The lattice parameter a of CdS (wurtzite) was to be brought to 4.2239 Å, within 0.0020 Å, by choice of the share of Cd replaced by Hg. The runs used PET-OMat-S in UPET. Runs were possible only at the following settings: 0, 33.3, 50, 83.3 and 100 %.

The search began at 33.3 %, which gave 4.2180 Å. The value was too low. With only one run, the direction was unknown, so a second run followed at 0 %, giving 4.2064 Å. The last two runs, joined by a straight line, met the target near 50 %. The next run used 50 %, as near as was available, and gave 4.2253 Å. The result fell within the tolerance, and no further runs were needed.